At which biaxial strain in the (001) plane does the density of BaTi2PbO6 (Imm2) reach 7.11 g/cm³, within 0.01 g/cm³? PET-MAD-S 1.6 calculations in UPET 0.3.1 answer this. Calculations are available only at -1.5, -1, -0.5 and 0 %.

The first run, at 0 %, gives 6.96 g/cm³.

The value so far is too low. Since stretching a crystal usually lowers its density, the next run uses -0.5 %, which gives 7.01 g/cm³.

A linear estimate through the last two points gives about -1.50 %, so the next run is at -1.5 %. It yields 7.11 g/cm³.

This is within the tolerance of the target, and the search ends after three runs.